For LiZnF3 (Cmcm), we search for the pressure that yields a band gap of 4.560 eV, allowing a deviation of 0.010 eV. Each trial is a calculation with PBE in ABINIT. For this question we are restricted to runs at 0, 4, 8 and 16 GPa.

The first run, at 4 GPa, gives 4.530 eV.
So far the value is below the target. To learn which way to go, we make a second run at 0 GPa, and it returns 4.359 eV.
That step was in the wrong direction, and a run on the other side, at 16 GPa, yields 4.739 eV.
If the last two results are joined by a straight line, the target falls at about 8.5 GPa. The closest setting on offer is 8 GPa, which gives 4.604 eV.
No available setting reaches the target. The two neighbouring settings 4 GPa and 8 GPa bracket 4.560 eV, yet both results miss it by more than the tolerance. Of these, 4 GPa comes closest with 4.530 eV, and a linear interpolation places the target at about 5.6 GPa.